# A target maximum zone-centre phonon frequency without LO shift among crystals of space group P4/mmm

This section looks for a crystal among 14 crystals of space group P4/mmm whose maximum zone-centre phonon frequency without LO shift is 147.3 cm⁻¹, within 20.0 cm⁻¹. Candidates are calculated one after another with PBE in the unnamed plane-wave code. Listed below is the volume per atom of the candidates, as found in earlier calculations.

```
candidate  volume per atom (Å³)
Al5Co2Cu3                 12.67
Y2CoSn8                   24.66
TiAlRh2                   14.30
Sr2LaNbO6                 16.43
Ca2TiSnO6                 12.58
HfTi3                     18.69
K2TaVO6                   12.21
NbRuPb2O6                 13.18
Na4Mg2CS2                 20.71
InCu2Ag                   15.92
TiAlIr2                   14.54
Zr3TiN4                   11.59
Na4Cd2CS2                 21.31
TiAlCo2                   12.43
```

Earlier results for crystals of space group P4/mmm show that those with a larger volume per atom mostly have a lower maximum zone-centre phonon frequency without LO shift. This guides the choice of candidates.

For HfTi3, the first candidate, the result is 216.8 cm⁻¹. The result exceeds the target. Moving to a larger volume per atom, the next candidate is Na4Mg2CS2 (20.71 Å³), which gives 374.0 cm⁻¹. This does not fit the rule of thumb: the result for Na4Mg2CS2 is further from the target, showing that volume per atom alone does not settle it. The search continues. Since the value is above the target, a candidate with a larger volume per atom is chosen: Y2CoSn8, at 24.66 Å³. Its result is 157.0 cm⁻¹. This is the crystal that was looked for, so the search ends here.